For Mg3Zn2O5 (R-3m), we want to find the strain along [0001] under uniaxial stress at which the volume per atom comes to 9.760 Å³, within 0.010 Å³. We answer this with calculations using MACE-MPA-0+D3(BJ) in MACE 0.3.16. To answer this, we work with a short list of settings: -1.5, 0, +1.5 and +3 %. No other settings can be used for the runs.

The search starts at 0 %, where the result is 9.599 Å³. The value so far is too low. We know that stretching a crystal usually gives it more volume, so the next setting should lie on the side this points to. We try +1.5 %, which gives 9.678 Å³. A linear estimate from the last two runs puts the target at about +3.1 %. The nearest setting we can use is +3 %, which gives 9.762 Å³. This is close enough to the target of 9.760 Å³, so the search ends after three runs.